**Which strain along [0001] under uniaxial stress gives HfSiC2 (R3m) the transverse strain we want**

I ran r2SCAN in VASP to find the strain along [0001] under uniaxial stress at which HfSiC2 (R3m) reaches a transverse strain of 0.495 %. The tolerance was 0.050 %. The settings available to me are -2, -1, +1 and +2 %, and nothing in between.

The first run, at -1 %, gives 0.255 %.

Right now the value is too low. Since a crystal that is stretched in one direction usually shrinks across it, I moved to -2 %. The value there is 0.528 %.

That is close enough to the target of 0.495 %, and I stopped there.